The question is at which pressure the minimum optical phonon frequency of ZrZnAgC2 (I-4m2) reaches 28 cm⁻¹, within 2 cm⁻¹. I answer it with MACE-MPA-0 calculations in MACE 0.3.16. Only the following settings can be run: 0, 1.5, 3 and 6 GPa.

The first run, at 3 GPa, gives 44 cm⁻¹. The value is above the target. With only one point I cannot tell which way to move, so I ran a second calculation at 0 GPa, which gives 57 cm⁻¹. The straight line through the last two results meets the target at about 6.7 GPa. At 6 GPa, the closest setting, the result is 27 cm⁻¹. The result is within tolerance of the target, so no further runs are needed. Total: three runs.